Which thickness of a film with (111) faces gives SrF2 (fluorite) the wanted minimum direct gap

The aim is the thickness of a film with (111) faces at which the minimum direct gap of SrF2 (fluorite) comes to 6.501 eV, within 0.005 eV. The runs use PBEsol in GPAW. Only the settings 6.7, 10, 13.3 and 16.6 Å can be computed.

Run one, at 10 Å: 6.554 eV. The value lies above the target. With one point the direction is unknown, so a second run follows at 13.3 Å, giving 6.572 eV. Wrong direction. The run at 6.7 Å, on the other side, gives 6.501 eV. This matches the target within the tolerance. The search ends here, after three runs.